### Finding the biaxial strain in the (001) plane that gives TaVO5 (C2/m) the wanted volume per atom

For TaVO5 (C2/m), I look for the biaxial strain in the (001) plane that brings the volume per atom to 16.309 Å³, with a tolerance of 0.020 Å³. Each run is a PBE calculation in VASP. For this question, I am limited to -1, 0, +1 and +2 %.

I begin at +2 %, which gives 16.612 Å³. My result is too high at this point. Since stretching a crystal usually gives it more volume, the next setting should be +1 %. It gives 16.500 Å³.

A straight line through the last two runs reaches the target at about -0.7 %. The nearest setting available is -1 %, which gives 16.307 Å³. This is within the tolerance, so the search ends here.